Calculations with EAM, performed in LAMMPS 22 Jul 2025, are used to determine the strain along [0001] under uniaxial stress at which FeNi3 (R-3m) attains a mean nearest-neighbour distance of 2.447 Å, within 0.003 Å. Calculations can be carried out only at the following settings: -3.6, -2.4, -1.2 and 0 %.

The search begins at −2.4 %, where the result is 2.465 Å. At this stage the result was too high. It is known that stretching a crystal usually moves its atoms apart. Accordingly, the search moved to −3.6 %, where the calculated value was 2.448 Å. This result lies within the tolerance, and the search ended.